We have 17 crystals of four elements. We want one with a mean nearest-neighbour distance of 2.20 Å, give or take 0.03 Å. Each candidate is calculated in turn with PBEsol in VASP.

For each candidate, the mean atomic mass is already known:

| candidate | structure | mean atomic mass (u) |
|---|---|---|
| ZrTa2MoSi2 | Fmm2 | 100.87 |
| FeCo2NiB2 | Cm | 42.34 |
| Zr3HfPb4O12 | I4mm | 73.65 |
| Tl2GeSnCl6 | P4/mmm | 81.28 |
| Li2ZnCdP2 | R3m | 42.27 |
| ZrTiW2Si4 | Pm | 77.39 |
| InB5As3N3 | Cm | 36.30 |
| BeCd4Te3Se2 | Cm | 99.94 |
| CuAuPdSn | Pmm2 | 121.41 |
| NbVCN | P4/mmm | 42.47 |
| AlIn3Sb2As2 | Cmm2 | 95.60 |
| RbPb2AsBr2 | P-6m2 | 122.43 |
| YSc6GaN8 | C2 | 33.78 |
| Ga6Sb2As3P | P1 | 76.47 |
| VSi5SnC5 | Cm | 30.84 |
| NaAgAu2O2 | Cmme | 92.80 |
| Fe2NiMo2Si4 | P3m1 | 52.74 |

Earlier results for crystals of four elements show a trend. Those with a higher mean atomic mass mostly have a larger mean nearest-neighbour distance. We use this to guide the choice. We start with AlIn3Sb2As2. The result is 2.61 Å. We are above the target. We pick a crystal with a lower mean atomic mass. That is Fe2NiMo2Si4, with 52.74 u, and it gives 2.33 Å. The linear estimate from the last two results is a mean atomic mass of about 32.84 u. Among the remaining candidates, YSc6GaN8 is nearest, with 33.78 u. The result is 2.21 Å. This is the crystal we were looking for. Its result matches the target, 2.20 Å.